Calculations in MACE 0.3.16 with MACE-MPA-0 are used here. They should find the strain along [100] under uniaxial stress at which Sr2TiNbO6 (I4/m) reaches a density of 5.321 g/cm³, within 0.005 g/cm³. Only a limited set of settings is available. It consists of -2, -1, 0, +1 and +2 %.

First try: 0 %. This gives 5.300 g/cm³. Our value is too low. Because stretching a crystal usually lowers its density, the search moves toward -2 %. That run gives 5.347 g/cm³. A straight line through the last two runs reaches the target near -0.9 %. The closest available setting is -1 %. It gives 5.323 g/cm³. Close enough. The target of 5.321 g/cm³ is reached, and the search ends after three runs.

Below, the same runs are shown as a table, from first to last.

```
strain (%),density (g/cm³)
0,5.300
-2,5.347
-1,5.323
```